This report covers a search for the biaxial strain in the (001) plane that gives Al2CoO4 (spinel) a density of 4.479 g/cm³ within 0.005 g/cm³, based on rigid-ion Morse calculations in LAMMPS 22 Jul 2025. Only 0, +1.2, +2.4 and +3.6 % are available as settings for the runs.

The initial calculation is made at +1.2 % and returns 4.445 g/cm³. The result so far is too low, and stretching a crystal usually lowers its density. On that basis the search continues with 0 %, which returns 4.480 g/cm³. That meets the target of 4.479 g/cm³ within the set tolerance, so no further runs are needed. Interpolation gives approximately +0.03 % for an exact value of 4.479 g/cm³.